The aim is to find the share of Se replaced by S at which NbSe2 (R3m) has a lattice parameter c of 6.31 Å, within 0.02 Å. Each run is a PBE+D3(BJ) calculation in VASP 6.6.1. Runs are possible at 0, 16.7, 66.7, 83.3 and 100 % only.

The search begins at 83.3 %, which gives 6.24 Å. The value is too low, and a single point gives no direction. A second run at 16.7 % gives 6.46 Å.

A linear estimate from the last two runs puts the target near 62 %. The next run is at 66.7 %, the closest setting available, and gives 6.30 Å. This is within the tolerance, and the search ends after three runs.